To find a density of 6.7 g/cm³, within 0.2 g/cm³, among 13 crystals of three elements, I ran PBE+D3(BJ) calculations in VASP 6.6.1 for one candidate after another. Below, the candidates are listed with their mean atomic mass, known in advance.

\begin{tabular}{lrr}
\hline
candidate & structure & mean atomic mass (u) \\
\hline
Sb2Te2Se & Cm & 115.54 \\
Pt4Te3Se5 & P3m1 & 129.83 \\
ScB5P6 & Amm2 & 23.74 \\
Zn2Sn3S5 & I4/mmm & 64.72 \\
In2NCl & R3m & 69.77 \\
LaZrBr2 & R3m & 97.49 \\
ReSeS & P6\_3mc & 99.08 \\
TaSnTe4 & P2/m & 135.01 \\
Hf4SeS7 & P3m1 & 84.78 \\
Sb2S2O & P4/nmm & 64.73 \\
Zn2BiBr & P3m1 & 104.91 \\
NbTeS & P-3m1 & 84.19 \\
TiSnSe4 & C2/m & 80.41 \\
\hline
\end{tabular}

For crystals of three elements, previous results indicate that the mean atomic mass and the density tend to rise together: where the mean atomic mass is higher, the density is mostly higher as well. This informs the order of candidates.

1. For the first candidate, LaZrBr2, the density comes out as 5.6 g/cm³.
2. Since the result is below the target, I chose a crystal with a higher mean atomic mass, namely Sb2Te2Se (115.54 u), which gave 6.6 g/cm³.

The result agrees with 6.7 g/cm³, which identifies this crystal as the one sought.